To pin down the strain along [001] under uniaxial stress at which ZrHfC2 (P4/mmm) had a density of 9.816 g/cm³, within 0.020 g/cm³, a series of PBEsol runs was made in VASP. Only a fixed set of settings was available for the simulations: -3.6, -2.4, -1.2 and 0 %.

Starting at -1.2 %, the calculation returned 9.853 g/cm³. The value so far was too high. Since stretching a crystal usually lowers its density, the next run used 0 %, which gave 9.776 g/cm³. The search ended without a match. Between -1.2 % and 0 %, adjacent in the list of settings, the result passed through 9.816 g/cm³, but neither run was close enough. The nearer result belonged to -1.2 %, at 9.853 g/cm³. Drawing a straight line between the two suggested the target would be reached at roughly -0.6 %.